The aim is to find the biaxial strain in the (110) plane at which the mean nearest-neighbour distance of CaHg (CsCl type) reaches 3.211 Å, within 0.001 Å. Calculations with PBEsol in VASP 6.6.1 answer this. Each calculation must use one of the settings 0, +1, +2 and +3 %. Settings outside this list are not available.

Starting at +2 %, the calculation returns 3.216 Å. This value is too high. A single run does not show which way to go, so a second run is made at 0 %. It gives 3.224 Å. A linear estimate puts the target at roughly +3.3 %. The nearest setting, +3 %, gives 3.211 Å. The target was 3.211 Å, and this result lies within the tolerance. The search therefore ends.